The goal is a band gap of 1.25 eV, within 0.10 eV. We test 11 crystals that contain zirconium one by one, using PBEsol in SIESTA 5.4.2. The structures come from an earlier relaxation with r2SCAN. For each candidate, the known mean atomic mass is given below.

```
candidate   structure  mean atomic mass (u)
Zr3HfSi8           Cm                    56
ZrPd4Si           P-6                    91
ZrGeO4         P2_1/c                    38
Zr2SiSnO8        Pmmm                    38
BaSc2ZrO6      P4/mmm                    41
ZrTi2Pb3O9         Pm                    64
LaZrNO2          Pmma                    55
ZrNiSi           Pnma                    59
BaZrAl2O6      P2_1/c                    38
ZrWN2             P-6                    76
ZrHf2CN2         I4mm                    81
```

Among crystals that contain zirconium, those with a higher mean atomic mass mostly have a smaller band gap, according to earlier results. The search uses this trend.

We start with Zr3HfSi8. It gives 0.00 eV. Since the value is too low, we try ZrGeO4. Its mean atomic mass of 38 u is lower. The result is 2.40 eV. The last two results suggest, by a linear estimate, a mean atomic mass of about 47 u. BaSc2ZrO6 is closest among those left, at 41 u. It yields 1.26 eV. It meets the target within the tolerance. The search ends after three runs.